# Finding the pressure that gives Cs2O (R-3m) the wanted lattice parameter a

The question addressed here is at which pressure the lattice parameter a of Cs2O (R-3m) reaches 4.21 Å, within 0.01 Å, and calculations with UPET 0.3.1 at the PET-OMat-S level are used to answer it. In practice this question can only be addressed at 0, 0.5, 1 and 1.5 GPa, since these are the only settings at which runs are possible.

The first run, at 1.5 GPa, gives 4.13 Å.

The result so far was too low, and since pressure usually shortens the lattice parameters, the next run used 0.5 GPa, which gave 4.21 Å.

As this result falls within the tolerance around the target of 4.21 Å, the search stopped at this point.